I am looking for the strain along [001] under uniaxial stress at which the volume per atom of Bi3Sb (Pm) comes to 33.7 Å³ (within 0.1 Å³), using LDA in SIESTA. I can only run calculations at the following settings: 0, +0.75, +1.5 and +2.25 %.

My first calculation was at +1.5 %. The result is 33.5 Å³. The value so far was too low. Since stretching a crystal usually gives it more volume, I moved to +2.25 %, on the side this points to, and obtained 33.7 Å³. This meets the target within the tolerance, so I concluded the search after two runs.